At what biaxial strain in the (100) plane does TiSO5 (Pnma) attain an in-plane stress of 2.39 GPa, to within 0.30 GPa? Calculations with PET-OMAD-S in UPET are used to answer this. Within this study, a crystal can be evaluated at -1.6, -0.8, +0.8 and +1.6 % only.

Starting at -0.8 %, one obtains -1.37 GPa.

The result up to this point is too low. Given that more stretching needs more tensile stress, the setting +1.6 % is examined next. It gives 2.47 GPa.

The result lies within the tolerance, so the search is concluded.

Interpolated between the runs, the setting that gives exactly 2.39 GPa lies near +1.550 %.